The question here is which biaxial strain in the (0001) plane brings the band gap of LaLuAl2O6 (R32) to 4.85 eV, within 0.01 eV. We answer it with RPBE calculations in SIESTA 5.4.2. The crystal structures were relaxed beforehand with PBEsol, a different method from the one used for these values. Runs are possible at -1.2, 0, +1.2 and +2.4 %, and at no other settings.

At -1.2 %, the first calculation comes out at 5.06 eV. The opening run sat at one end of the range of settings, and its value was too high. With only one direction left to explore, we move to 0 %, which produces 5.02 eV. That was a step the right way, but not a big enough one. At +1.2 %, further along, the result is 4.93 eV. A straight line through the last two runs reaches the target at about +2.3 %. The nearest available setting is +2.4 %, which gives 4.85 eV. That is within the tolerance, so the search ends here after four runs.